Finding the pressure that gives Ba2ZrTiO6 (Pmm2) its target band gap

This memo tracks a search: for Ba2ZrTiO6 (Pmm2), what pressure brings the band gap to 2.801 eV within 0.004 eV? Each run uses r2SCAN+D3(BJ)-ATM in the unnamed code. The choice is restricted to the settings we can actually run, which are 0, 3, 6, 9 and 12 GPa.

We start at 0 GPa and get 2.841 eV. Run one was already at the end of the range, and the value was too high. That leaves one direction to go, so the next run used 6 GPa. Result: 2.803 eV. That is inside the tolerance, so the search stops here after two runs.